This search seeks the thickness of a film with (010) faces for which KCSN (Pbcm) has a minimum direct gap of 4.214 eV, with a tolerance of 0.010 eV. Each run is a PBEsol calculation performed in GPAW 26.7.0. Within this study, a crystal can be evaluated at 6.6, 9.9, 13.1 and 16.4 Å only.

The search begins at 6.6 Å, where the result is 4.320 eV. The first run used the extreme setting, and the value it gave is too high. Only settings on one side of the range remain, so 13.1 Å is tried next. It gives 4.131 eV. The results at 6.6 Å and 13.1 Å enclose the target. The intermediate setting 9.9 Å is therefore tried, with the result 4.207 eV. The target of 4.214 eV is thereby met within the tolerance, and the search stops here.